### A search over the biaxial strain in the (110) plane for the density of MgCuBi (half-Heusler)

The target is a density of 7.689 g/cm³ for MgCuBi (half-Heusler), with a tolerance of 0.010 g/cm³, and the setting to be varied is the biaxial strain in the (110) plane. The calculations are done with PBEsol in the unnamed code. The calculations are possible at the settings 0, +0.75, +1.5 and +2.25 % and at no others.

Starting at 0 %, the calculation returns 7.753 g/cm³. So far the value is too high. Since stretching a crystal usually lowers its density, the next setting should lie on the side that corrects this, and +1.5 % was chosen. It gave 7.616 g/cm³. Drawing a straight line through the last two runs places the target near +0.70 %. The closest setting that can be used is +0.75 %, and there the result is 7.684 g/cm³. This run, at +0.75 %, reaches the target with 7.684 g/cm³, and the search concludes after three runs.